### Finding the biaxial strain in the (10-10) plane that gives WMoN2 (P3m1) a desired mean nearest-neighbour distance

For WMoN2 (P3m1), the biaxial strain in the (10-10) plane is sought at which its mean nearest-neighbour distance comes to 2.130 Å, within 0.001 Å, by means of PET-OMAD-S calculations performed with UPET 0.3.1. Calculations are available only at -1.5, -1, -0.5 and 0 %, so the answer can be given only in terms of these settings.

The first setting tried is 0 %, which gives 2.145 Å. It is established that stretching a crystal usually moves its atoms apart. As the value found up to this point is too high, the search continued at −0.5 %, where the calculation gave 2.140 Å. A straight line through the last two runs reaches the target at about −1.50 %. The nearest available setting is −1.5 %, which gives 2.130 Å. No further calculation is required, as this result already lies within the tolerance.